We look for the pressure at which Mg2ZnCdO4 (R3m) has a minimum direct gap of 1.453 eV. A deviation of up to 0.005 eV is accepted. The calculations use PBE in FLEUR. We can run calculations at the following settings only: 0, 1.5, 3 and 4.5 GPa.

The first run is at 0 GPa. It gives 1.382 eV.

The first run was made at a setting at one end of the range, and its value was too low, so only settings on one side remain. The next run therefore uses 3 GPa, which gives 1.453 eV.

This is within the tolerance of the target. The search stops here.